### Identification of a crystal with a specified minimum direct gap among crystals that contain gallium

A crystal with a minimum direct gap of 2.3 eV, within a tolerance of 0.1 eV, is sought among 12 crystals that contain gallium. Calculations are performed one crystal at a time, with r2SCAN in VASP 6.6.1. These calculations start from structures relaxed with a different method, PBEsol. The candidates and their previously known mean atomic masses are as follows.

\begin{tabular}{lrr}
\hline
candidate & structure & mean atomic mass (u) \\
\hline
AlGaO3 & Pmn2\_1 & 29 \\
Ga3AsP2 & Imm2 & 58 \\
Ga5InN6 & P2/m & 46 \\
Ga3SbAs2 & I-4m2 & 80 \\
Ga3InN4 & P-43m & 48 \\
AlGa2N3 & P-3m1 & 35 \\
GaInN2 & Cm & 53 \\
ScGaCu2O4 & P-3m1 & 38 \\
AlGa2InO6 & Cm & 38 \\
GaN & NiAs type & 42 \\
AlGa4In2Sb7 & Imm2 & 99 \\
Al2GaP3 & P3m1 & 36 \\
\hline
\end{tabular}

The choice of candidates is guided by earlier results for crystals that contain gallium, in which a higher mean atomic mass mostly goes with a smaller minimum direct gap.

The search begins with AlGa2InO6, giving 3.1 eV.

To bring the value down, the search moved to a higher mean atomic mass: Ga3AsP2, with 58 u, gave 1.9 eV.

A linear estimate from the last two points places the target near a mean atomic mass of 51 u. The closest remaining candidate is GaInN2, at 53 u, which yielded 1.1 eV.

This step, with GaInN2, went the wrong way despite the rule of thumb, and the mean atomic mass alone clearly does not settle the matter. The search is continued. To bring the value up, the next pick had a lower mean atomic mass. It was Ga5InN6, whose mean atomic mass was 46 u, and the result was 1.2 eV.

As the last result is too low, GaN, with a lower mean atomic mass (42 u), was calculated next and gave 2.2 eV.

The target of 2.3 eV is thereby met within the tolerance, and this crystal is identified as the one sought.